**Finding the right strain along [001] under uniaxial stress for the band gap of Mg3ZnO4 (P4/mmm)**

For Mg3ZnO4 (P4/mmm), we want a band gap of 3.034 eV (within 0.020 eV) and ask which strain along [001] under uniaxial stress gives it. Calculations with revPBE+D3(BJ) in SIESTA 5.4.2 were used to find out. The calculations could be done at -4.5, -3, -1.5 and 0 % only.

At 0 %, the result is 2.874 eV. The value from the first run, at the extreme setting, was too low. With only one direction left to go, we moved on to −1.5 %. This run gave 2.986 eV.

The direction was right but the step too short. At −4.5 %, further along, the result is 3.221 eV. The runs at −4.5 % and −1.5 % enclose the target. At −3 %, between them, the result is 3.099 eV. The target of 3.034 eV lies between the results for −3 % and −1.5 %, which are neighbouring settings, but neither result is within the tolerance. The closest one is −1.5 % with 2.986 eV. A straight line between the two results would reach the target at about −2.1 %.